**Finding the biaxial strain in the (001) plane that gives CrMoSb4 (P2/m) a chosen maximum atomic spin moment**

At which biaxial strain in the (001) plane does the maximum atomic spin moment of CrMoSb4 (P2/m) come to 2.52 μB, within 0.01 μB? We determine this with PBEsol in VASP. Calculations are possible at -1.5, -1, -0.5 and 0 % and at no intermediate or further settings.

At 0 %, the first run yields 2.56 μB. A first result above the target at the outermost setting leaves only one direction open. The search therefore turns to -0.5 % and finds 2.52 μB. The value falls within the tolerance, and the search concludes here.